## Screening crystals that contain nickel by volume per atom

Calculations with PET-OMat-S in UPET search 10 crystals that contain nickel for a volume per atom of 11.94 Å³, within 0.20 Å³, one candidate at a time.

The table below lists the mean atomic mass of each candidate, which is already known.

| candidate | structure | mean atomic mass (u) |
|---|---|---|
| LiNiO2 | I4_1/amd | 24.41 |
| NiCu2Ag3Sn2 | Pm | 93.35 |
| CoNiPtRu | Pmmm | 103.44 |
| Mn2Ni2N | Cmmm | 48.25 |
| CoNiAuSn | Pmmm | 108.33 |
| Al6Co2Ni3Cu | Cm | 43.28 |
| CoNi6PdSi4Ge4 | Cm | 57.52 |
| Ni4HgGe | P-6m2 | 84.67 |
| Co2Ni3Ru3 | P-4m2 | 74.64 |
| NiCuSn | I4/mmm | 80.32 |

Among crystals that contain nickel, a higher mean atomic mass mostly goes with a larger volume per atom, as earlier results show. The search uses this to pick candidates.

The first candidate is CoNiAuSn, and its volume per atom is 14.75 Å³. To bring the result down, the next candidate is Co2Ni3Ru3, whose mean atomic mass of 74.64 u is lower. It gives 11.97 Å³. With this result, the search has found the crystal it looks for.